Which pressure gives CoNiRuSi6 (I4mm) the lattice parameter a we want

Using PBEsol in VASP, we look for the pressure at which CoNiRuSi6 (I4mm) reaches a lattice parameter a of 3.7486 Å, allowing 0.0020 Å either way. Only a fixed set of settings is available for runs, namely 0, 1.5, 3, 4.5 and 6 GPa.

Our first run is at 0 GPa, with a result of 3.7834 Å. Running 3 GPa next gives 3.7590 Å. The choice of side comes from the fact that pressure usually shortens the lattice parameters, and the value before it was too high. A straight line through the last two runs reaches the target at about 4.3 GPa. The nearest available setting is 4.5 GPa, which gives 3.7475 Å. With that, the result is inside the tolerance and no further runs are needed.

Below is the complete run log for this search, in the order the runs were made.

```
pressure (GPa)   a (Å)
0               3.7834
3               3.7590
4.5             3.7475
```